Runs with MACE-MPA-0 in MACE 0.3.16 are used to find the share of N replaced by C at which the lattice parameter c of ZrHf2TiN4 (Pmmm) equals 6.3580 Å within 0.0010 Å. Calculations are available only at the following settings: 0, 6.25, 12.5 and 25 %.

The first run, at 25 %, gives 6.3670 Å.

Starting at an extreme setting gave a value above the target. The remaining candidates therefore all lie on one side, and 6.25 % is tried next. The result is 6.3491 Å.

The linear estimate from the last two runs is about 15.6 %. We take 12.5 %, the nearest setting available, and obtain 6.3574 Å.

With this value inside the tolerance, no further runs are needed.

The runs described above are gathered here, with the earliest first.

| share replaced (%) | c (Å) |
|---|---|
| 25 | 6.3670 |
| 6.25 | 6.3491 |
| 12.5 | 6.3574 |